**Crystals that contain tellurium: looking for a chosen mean nearest-neighbour distance**

Which of 12 crystals that contain tellurium has a mean nearest-neighbour distance of 2.4094 Å, within 0.0200 Å? We calculate the mean nearest-neighbour distance one candidate at a time with PET-OMat-S+D3(BJ) in UPET. The following table gives the known mean atomic mass of each candidate.

| candidate | mean atomic mass (u) |
|---|---|
| Cd3Te2Se (P31m) | 111.9 |
| TeI2 (rutile) | 127.1 |
| Bi3SbTe5Se (Pm) | 146.6 |
| Cd6Te2SeS3 (P31m) | 92.1 |
| MgTe (P6_422) | 76.0 |
| Zn2TeS (P3m1) | 72.6 |
| MoTeSe (P-6m2) | 100.8 |
| CdHgTeS (R3m) | 118.2 |
| ScInTeSe2 (R3m) | 89.1 |
| Zn2CdTeSe2 (P3m1) | 88.1 |
| In6Te2Se3S (Cm) | 101.1 |
| Bi4AsTe4I (C2/m) | 154.8 |

For crystals that contain tellurium, earlier calculations suggest that the mean atomic mass and the mean nearest-neighbour distance tend to rise together: a higher mean atomic mass mostly means a larger mean nearest-neighbour distance. That guides which candidate to try.

1. First up is MgTe, with a mean nearest-neighbour distance of 2.7984 Å.
2. The value lies above the target, and Zn2TeS, whose mean atomic mass of 72.6 u is lower, is tried next. The result is 2.4133 Å.

That matches the target of 2.4094 Å, and the search ends after two runs.